### Finding the biaxial strain in the (010) plane at which TaWSi2Ge2 (C2/m) reaches a chosen density

The task is to find the biaxial strain in the (010) plane at which TaWSi2Ge2 (C2/m) has a density of 10.390 g/cm³, to within 0.020 g/cm³, using calculations with PET-MAD-S 1.6 in UPET 0.3.1. The set of possible settings is fixed: runs can be made at 0, +1, +2 and +3 %, but not at any other value.

As a starting point we take 0 %, and the result is 10.679 g/cm³. Since the value is too high and stretching a crystal usually lowers its density, there is no need to test settings on the other side. The next run, at +1 %, produces 10.539 g/cm³.

If we draw a straight line through the two most recent results, it meets the target near +2.1 %. We therefore run at +2 %, the closest setting we can use, and get 10.399 g/cm³. Since the value now falls within the tolerance, no further runs are needed, and the search finishes after three runs.